For Rh3Si2 (P-3m1), which biaxial strain in the (0001) plane brings the volume per atom to 13.68 Å³, give or take 0.02 Å³? We find out by running r2SCAN in the unnamed code. In this set of calculations, runs are possible at -2, -1, 0, +1 and +2 % and nowhere in between.

At 0 %, the first result is 13.78 Å³.

The current value is too high. From physics, stretching a crystal usually gives it more volume, so the search moves on to −1 %. The result is 13.69 Å³.

That is within the tolerance, so the search ends here after two runs.